## Which of the crystals of three elements has the target transverse speed of sound?

This search covers 14 crystals of three elements. The goal is a transverse speed of sound of 4.096 km/s within 0.100 km/s, and we calculate candidates one at a time using MACE-MPA-0 in MACE.

We already have the mean nearest-neighbour distance for all candidates from earlier calculations. Here they are:

| candidate | structure | mean nearest-neighbour distance (Å) |
|---|---|---|
| Hf6CN5 | C2/m | 2.2536 |
| NbAlO4 | C2/m | 1.8876 |
| Zn3CuO4 | Cm | 1.9873 |
| LuTaO4 | Pc | 1.9686 |
| ZnCuTe2 | P4/mmm | 2.8096 |
| PbZrO3 | cubic perovskite | 2.2778 |
| AlFe6Ge2 | P-62m | 2.4643 |
| HfGeN2 | P4/mmm | 2.2539 |
| FeNi3Pt4 | P-4m2 | 2.6109 |
| K2MgO2 | Immm | 2.2908 |
| Al4NiCu | C2/m | 2.5975 |
| NaSrGa6 | P4/mmm | 3.0246 |
| AlAuSe2 | P3m1 | 2.4553 |
| Sc3GaN | Pm-3m | 2.3718 |

Among crystals of three elements, a larger mean nearest-neighbour distance has mostly gone with a lower transverse speed of sound in earlier results. We use that to guide the choice. We start with NaSrGa6, which gives a transverse speed of sound of 1.893 km/s. Below the target. HfGeN2 has a smaller mean nearest-neighbour distance, 2.2539 Å, and gives 2.301 km/s. Too low a value calls for a smaller mean nearest-neighbour distance. The candidate NbAlO4, with 1.8876 Å, is calculated next and gives 4.163 km/s. This crystal meets the requirement, which finishes the search after three runs.